### The biaxial strain in the (0001) plane at which GeC (wurtzite) reaches a target minimum direct gap

We want to find the biaxial strain in the (0001) plane at which the minimum direct gap of GeC (wurtzite) reaches 3.571 eV, within 0.050 eV. To answer this, we run calculations with PBEsol+D3 in GPAW. For the geometry, we rely on a prior relaxation with PBEsol. Only the settings -2.25, -1.5, -0.75 and 0 % are open to us for calculations.

At 0 %, our first run yields 2.981 eV. I start at one end of the range, and the result falls short. This leaves settings on one side only. With −1.5 %, the value becomes 3.439 eV. A straight line through the last two runs reaches the target at about −1.93 %. The nearest available setting is −2.25 %, which gives 3.673 eV. Settings −2.25 % and −1.5 % sit next to each other, and their results enclose 3.571 eV. Neither one is close enough, so the search ends without a match. The nearest result comes from −2.25 % (3.673 eV). Interpolating linearly between them gives about −1.92 %.

The following table summarises each run of this search in the order it takes place.

```
strain (%)  minimum direct gap (eV)
0                             2.981
−1.5                          3.439
−2.25                         3.673
```